**Searching films that contain tellurium for a target electron affinity**

Which of 16 films that contain tellurium reaches an electron affinity of 3.768 eV within 0.050 eV? I address this with LDA calculations in CP2K, one candidate after another. The structures used here had been relaxed beforehand with PBE, a different method. The table gives the band gap of every candidate, as obtained in earlier calculations.

| candidate | crystal structure | film | band gap (eV) |
|---|---|---|---|
| BiSb3Te4Se2(010) | Cm | 6.3 Å | 0.6 |
| MgTe(10-10) | wurtzite | 4.0 Å | 2.7 |
| Zn5Te2Se2S(11-20) | R3m | 4.1 Å | 2.5 |
| Na2Bi2TeS3(010) | Cm | 8.3 Å | 1.5 |
| ZnCd2Hg2Te5(11-20) | R3m | 9.3 Å | 1.1 |
| Al4TeSeC2(11-20) | – | 7 Å, Se at the surface | 0.9 |
| Ge5Te4S(010) | Cm | 4.2 Å | 0.8 |
| Ge2Sb2Te5(010) | Cm | 6.1 Å | 0.7 |
| BiSbTe2S(010) | C2/m | 8.4 Å | 0.8 |
| Al4TeC2S(11-20) | – | 7 Å, S at the surface | 1.0 |
| Sn2TeSe(11-20) | R-3m | 4.4 Å | 1.0 |
| MgZnTe2(110) | Pmc2_1 | 7.8 Å | 2.0 |
| Bi4AsTe4I(010) | C2/m | 8.7 Å | 0.3 |
| Zn3Cd2TeSe4(100) | Imm2 | 4.2 Å | 2.0 |
| Al2TeC(11-20) | – | 7 Å, Te at the surface | 0.7 |
| ZrGeTe4(110) | Cmc2_1 | 11.5 Å | 0.4 |

Among films that contain tellurium, a larger band gap has mostly gone with a smaller electron affinity in earlier results, and I rely on this to choose among the candidates.

BiSb3Te4Se2(010) is calculated first and gives 4.494 eV. With the result above the target, I move to MgZnTe2(110), whose band gap of 2.0 eV is larger. The calculation gives 3.757 eV. This crystal matches the target of 3.768 eV within the tolerance, so it is the one I was looking for. The search took two runs.